I looked for a crystal among 10 crystals that contain tin with a formation energy of -2.1727 eV/atom, within 0.0800 eV/atom, calculating the formation energy for one candidate at a time with LDA in VASP 6.6.1. The mean nearest-neighbour distance of each candidate is known from earlier calculations and is listed below.

```
candidate           mean nearest-neighbour distance (Å)
Sn3N4 (P31c)                                     2.0159
CaSn2PbO6 (P4/mmm)                               2.1677
In2CdSnO6 (P-6m2)                                2.0621
CdGe2SnO7 (C2)                                   1.8272
Sn5Se2S8 (P-3m1)                                 2.5876
WSnO5 (Pmn2_1)                                   1.8779
SiGeSn2O8 (C2/m)                                 1.8487
Ge5Sn2Se7 (C2/m)                                 2.7438
MnAgPtSn (F-43m)                                 2.7551
NiAuSn2 (P-3m1)                                  2.6034
```

For crystals that contain tin, earlier calculations show that the formation energy mostly rises with the mean nearest-neighbour distance: a larger mean nearest-neighbour distance usually comes with a higher formation energy. This guided my choice.

The formation energy of Sn5Se2S8, the first candidate, is -0.4869 eV/atom.

The value is above the target. Moving to a smaller mean nearest-neighbour distance, I calculated WSnO5, whose mean nearest-neighbour distance is 1.8779 Å, and found -2.1269 eV/atom.

That is within the tolerance of the target, and I stopped the search at this crystal.